### How the biaxial strain in its plane is chosen to give GeSnSe2 (single layer) a wanted effective hole mass

A value of the biaxial strain in its plane is looked for at which the effective hole mass of GeSnSe2 (single layer) lies within 0.01 mₑ of 0.32 mₑ. The calculations are done in VASP 6.6.1 with LDA. Runs are restricted to a fixed set of settings, namely 0, +1.2, +2.4 and +3.6 %.

A value of 0.21 mₑ is found in the first run, which is made at +1.2 %.

This value is too low. From a single run it cannot be told in which direction to go, so a second run is made at +3.6 %. It gives 0.32 mₑ. The target is therefore met within the tolerance, and the search ends here after two runs.